The aim is to identify one of 12 crystals that contain indium with a band gap of 0.57 eV, accurate to 0.07 eV, and PW91 calculations in SIESTA are carried out candidate by candidate.

For each of the candidates, the mean nearest-neighbour distance has already been calculated in earlier work, and these values are collected in the table below.

```
candidate	mean nearest-neighbour distance (Å)
InBP2 (P-4m2)	2.21
ScAl2InN4 (Pm)	1.96
AlInNi2Cu2 (P3m1)	2.53
Sc2InN3 (I4/mmm)	2.23
Ga3In2P5 (R3m)	2.44
AlIn2Sb2P (P3m1)	2.66
MgGa3InCdO8 (R3m)	2.06
AlGaInN3 (P3m1)	1.97
AlGaInSb3 (Imm2)	2.74
In3BiAsP (Pm)	2.69
InSb (wurtzite)	2.88
Ba3In2Cl2O5 (I4/mmm)	2.48
```

Since earlier results for crystals that contain indium show that those with a larger mean nearest-neighbour distance mostly have a smaller band gap, the mean nearest-neighbour distance of each candidate offered a guide to where its band gap would lie.

Beginning with In3BiAsP, one obtains a band gap of 0.00 eV. Since the target is undershot, the next candidate is Ga3In2P5, whose mean nearest-neighbour distance is smaller at 2.44 Å, and it returns 0.60 eV. This crystal is therefore the one that was sought, and the search ended there.